Here 13 crystals that contain tin are screened for a mean nearest-neighbour distance of 2.67 Å, with a tolerance of 0.03 Å, by calculating one candidate after the other with r2SCAN in the unnamed code. For all candidates the mean atomic mass is known in advance, as shown in the following table.

| candidate | structure | mean atomic mass (u) |
|---|---|---|
| ZnCuAgSnS4 | I-4 | 60 |
| Si3Sn | R3m | 51 |
| Cu3Ag3Sn2 | P2_1/m | 94 |
| Zn2Sn2SbP3 | C2 | 73 |
| AuSn | rock salt | 158 |
| ZnSnN2 | I-42d | 53 |
| CuAuPd4Sn2 | Pmmm | 115 |
| BaSnO3 | cubic perovskite | 61 |
| Si3Ge2SnN8 | Cc | 33 |
| Ge3Sn3N8 | Imm2 | 49 |
| Sn3PbTe4 | Pm-3m | 134 |
| NiSn | NiAs type | 89 |
| Hf3SnO8 | I-42m | 65 |

The choice of candidates is guided by earlier results for crystals that contain tin, in which a higher mean atomic mass has mostly gone together with a larger mean nearest-neighbour distance. Starting with CuAuPd4Sn2, the calculation gives 2.78 Å. The result is too high, so a crystal whose mean atomic mass is lower comes next. That is Cu3Ag3Sn2 (94 u), which gives 2.68 Å. This is the crystal we were looking for, so the search stops here.